Using FLEUR MaX-R8.1 at the LDA level, we search for the thickness of a film with (001) faces at which RbF (rock salt) attains a minimum direct gap of 5.390 eV, to within 0.007 eV. The search is restricted to the discrete settings 5.5, 8.2, 10.9 and 13.7 Å.

The first calculation, at 8.2 Å, gives 5.369 eV. With the result too low and only one point available, the trend cannot be inferred, so we also calculate at 5.5 Å, obtaining 5.269 eV. The last step moved in the wrong direction, so the next run is at 13.7 Å, on the other side. It gives 5.417 eV. The runs at 8.2 Å and 13.7 Å lie on either side of the target, so 10.9 Å is tried next and yields 5.389 eV. The result agrees with 5.390 eV to within the tolerance, so the search ends here, after four runs in total.